# A target band gap sought across crystals that contain sulfur

Out of 12 crystals that contain sulfur, the search looks for one with a band gap of 1.4 eV ± 0.1 eV. Each candidate is calculated in turn with mBJ in VASP 6.6.1. Before the present calculations, each structure was relaxed with PBEsol.

The mean atomic mass of each candidate is already known and is listed below.

```
candidate	structure	mean atomic mass (u)
SnPb2TeS2	Immm	120.8
Sn3SeS2	Immm	83.2
Lu4MgHgS8	F-43m	84.4
Lu2CuAgS4	Pm	81.2
Mg8Te3Se4S	R-3m	57.8
Mg4TeSe2S	P2/m	51.9
Sn4Se3S5	Cm	72.7
MnHgS2	Cm	79.9
Mg3ZnS4	Cmmm	33.3
SrCd4S5	R-3m	69.8
CaZn2SeS2	P3m1	52.3
RbScS2	R-3m	48.6
```

Among crystals that contain sulfur, a higher mean atomic mass has mostly gone with a smaller band gap in earlier results, and the search uses this as a guide.

The search starts with Mg3ZnS4, which gives 2.7 eV. The value is above the target. Next comes a crystal with a higher mean atomic mass: Mg8Te3Se4S, at 57.8 u. Its result is 1.4 eV. The search therefore ends with this crystal, having required two runs in total.